Which of the crystals of two elements has the wanted Debye temperature

Among 10 crystals of two elements, I searched for a Debye temperature of 225 K within 8 K, running MACE-MPA-0 in MACE 0.3.16 for one candidate at a time. For reference, here is the volume per atom of every candidate, taken from earlier calculations:

```
candidate           volume per atom (Å³)
CeS (rock salt)                    23.11
HfO2 (I4_1/amd)                    14.25
NbAs2 (C2/m)                       18.07
Sc2O3 (R-3c)                       11.95
LuAl3 (Cu3Au type)                 18.47
PtIr9 (P-6m2)                      14.55
ThPt3 (P6_3/mmc)                   19.19
Co3Ag (Cu3Au type)                 12.63
InAu2 (I4/mmm)                     19.98
Co2Au3 (R-3m)                      15.51
```

Among crystals of two elements, a larger volume per atom has mostly gone with a lower Debye temperature in earlier results, so the search uses that. InAu2 first: 133 K. The result is too low. NbAs2, whose volume per atom is 18.07 Å³ and so smaller, gives 403 K. A straight line through the last two results puts the target at a volume per atom of about 19.33 Å³. The closest remaining candidate is ThPt3 (19.19 Å³), which gives 221 K. That is close enough to 225 K to be within the tolerance, so this crystal is the one sought.